The question here is at which biaxial strain in the (010) plane the density of WMoTe2SeS (Pmn2_1) reaches 8.334 g/cm³, within 0.020 g/cm³, and we answer it with PBE+D3(BJ) calculations in VASP. Only the settings 0, +1.2, +2.4 and +3.6 % are available for runs, so the search is limited to these.

The search begins at +3.6 %, where the value is 7.895 g/cm³. Our current value is too low. Physics points the way here: stretching a crystal usually lowers its density. Following that, we moved to +2.4 % and obtained 8.039 g/cm³. Drawing a straight line through the last two results puts the target near -0.1 %, so we run at 0 %, the closest setting available, and get 8.341 g/cm³. This meets the tolerance, and the search is finished.